Screening crystals that contain phosphorus for a given effective electron mass

The aim is to find, among 15 crystals that contain phosphorus, one with an effective electron mass of 0.66 mₑ to within 0.02 mₑ. Each candidate is calculated in turn with PBE in SIESTA 5.4.2.

Earlier calculations already provide the band gap for every candidate, listed here.

```
candidate       structure  band gap (eV)
Al6SbAs3P2             Cm           0.97
Li6AsPO8               Pm           4.19
BiSb3PClO4             Cm           0.35
Al3Sb2P             I-4m2           0.87
BaLi2MgP2O8           P-3           5.57
Mg6As3P              R-3m           0.38
Al5As2P3              R3m           1.41
Al5Sb2As2P            R3m           0.55
CdAgPO4              Cmcm           0.98
Al3Ga2BP6            P3m1           0.64
Al4AsP3              Amm2           1.35
Al6Sb4AsP            C222           0.93
Al3Ga2In3As6P2         Pm           0.59
B4PN3                  Cm           1.43
AlIn2AsP2           I-4m2           0.81
```

Candidates are chosen using a trend seen in earlier results for crystals that contain phosphorus. Those with a larger band gap mostly show a larger effective electron mass.

Starting with Al5Sb2As2P, we obtain 0.12 mₑ. Since the value is below the target, we turn to Li6AsPO8, with a larger band gap of 4.19 eV. It returns 0.78 mₑ. To bring the value down, the next candidate has a smaller band gap. This is B4PN3 at 1.43 eV, giving 0.45 mₑ. The search ends without a match. From the results so far and the rule that guided the search, the wanted crystal should have a band gap between 1.43 eV and 4.19 eV, but none of the untried candidates lies in that range. The closest result was that of Li6AsPO8, at 0.78 mₑ.